Find the biaxial strain in the (0001) plane for which the mean nearest-neighbour distance of PbSbAsO6 (P-31c) equals 1.986 Å, within 0.002 Å. The calculations use MACE-MPA-0 and run in MACE 0.3.16. Only the following settings can be computed: -2.4, -1.2, 0, +1.2 and +2.4 %.

The first run is at −2.4 %. It gives 1.958 Å. We have a value that is too low. It is known that stretching a crystal usually moves its atoms apart. This points to 0 % as the next setting. That run gives 1.976 Å.

A linear estimate from the last two runs gives about +1.3 %. The nearest available setting is +1.2 %. There we get 1.985 Å. The result lies within the tolerance. We are done after three runs.